**Finding the share of S replaced by Se at which CaS (rock salt) reaches a target band gap**

At which share of S replaced by Se does the band gap of CaS (rock salt) reach 1.939 eV, within 0.010 eV? We answer this with PBEsol calculations in Quantum ESPRESSO. The available settings are 0, 25, 50, 75 and 100 %. Runs at any other setting are not possible.

The first setting is 25 %. It gives 2.078 eV. This lies above the target. A second run at 50 % shows the direction. It gives 1.994 eV. We draw a straight line through the last two results. It meets the target near 66 %. We run at 75 %, the closest setting, and get 1.936 eV. This is close enough to 1.939 eV. The search ends after three runs.

The table below lists all runs in the order they were made.

\begin{tabular}{lr}
\hline
share replaced (\%) & band gap (eV) \\
\hline
25 & 2.078 \\
50 & 1.994 \\
75 & 1.936 \\
\hline
\end{tabular}